The target here is a shortest interatomic distance of 1.905 Å for LaNiO3 (R-3c), accepted within 0.002 Å. Runs at different values of the pressure are calculated with PBEsol in the unnamed plane-wave code until one meets it. Calculations are possible at -2, -1, 0, 0.3, 0.7, 1.5, 3, 5, 7.5 and 10 GPa. Settings in between these values are not covered.

The first run, at 0 GPa, gives 1.916 Å. A result that is too high can be corrected with a known relation, namely that pressure usually brings the atoms closer together. Following it, the search continues at 0.3 GPa, which gives 1.915 Å. From the last two runs, a linear estimate puts the target at about 3.30 GPa. The run is made at 3 GPa, the nearest available setting, and gives 1.905 Å. This result is within the tolerance, so the search ends here.